### Screening crystals of space group Pmn2_1 for a target formation energy

Which of the 10 crystals of space group Pmn2_1 has a formation energy of -0.3595 eV/atom, to within 0.0300 eV/atom? The formation energy is calculated for one candidate at a time with PBE+D3(BJ) in Quantum ESPRESSO 7.5. The table below gives the known mean atomic mass of every candidate.

```
candidate  mean atomic mass (u)
LiSbBr2F2                  54.4
HgSO4                      49.4
AlAuSe2                    95.5
Sb2TeSI2                  109.5
SnO                        67.4
Sb2S2IBr                   85.7
CuSbBr2F2                  63.9
Sb2SeSI2                  101.4
AgSbBr2F2                  71.2
Bi2S2ICl                  107.4
```

Earlier results for crystals of space group Pmn2_1 show that those with a higher mean atomic mass mostly have a higher formation energy, and this guides the choice of the next candidate. We begin with Sb2S2IBr, which gives -0.5839 eV/atom. Too low. The next choice is AlAuSe2, whose mean atomic mass of 95.5 u is higher, and it yields -0.3472 eV/atom. With this result inside the tolerance, the crystal sought has been found.